Setting the density of Ti2SiGe (C2/m) through adjustment of the biaxial strain in the (001) plane

Using the unnamed code with PBE, a series of runs is made to locate the biaxial strain in the (001) plane at which the density of Ti2SiGe (C2/m) matches 5.281 g/cm³ to within 0.010 g/cm³. Calculations can be run only at the following settings: -1.2, 0, +1.2 and +2.4 %.

Starting at +2.4 % yields 5.154 g/cm³.
It is known that stretching a crystal usually lowers its density. With the present value too low, the search therefore moves to +1.2 %, which returns 5.214 g/cm³.
On a linear estimate from the two most recent runs, the target lies near −0.1 %. A run at 0 %, the nearest available setting, gives 5.281 g/cm³.
That lies within tolerance of the target of 5.281 g/cm³, and the search stops after three runs.